The search covers 11 crystals of space group Pnma that contain oxygen. The goal is a density of 6.73 g/cm³ within 0.20 g/cm³, calculated for each candidate in turn with r2SCAN in VASP. The mean atomic mass is known for all candidates and appears in the following table.

| candidate | mean atomic mass (u) |
|---|---|
| SrMgO2 | 36 |
| LiTa2O5 | 56 |
| GaPO4 | 27 |
| MgGeO2 | 32 |
| YGaO3 | 41 |
| InPO4 | 35 |
| FePO4 | 25 |
| ZnIn2O4 | 51 |
| LuGaO3 | 59 |
| PbZrO3 | 69 |
| AlPO4 | 20 |

Among crystals of space group Pnma that contain oxygen, those with a higher mean atomic mass mostly have a higher density in earlier results, and this guides our choice. The first candidate is InPO4, and its density comes out as 4.67 g/cm³. Since the value falls short of the target, ZnIn2O4 comes next, with a higher mean atomic mass of 51 u. It gives 6.59 g/cm³. The value is close enough to 6.73 g/cm³, so this crystal is the answer.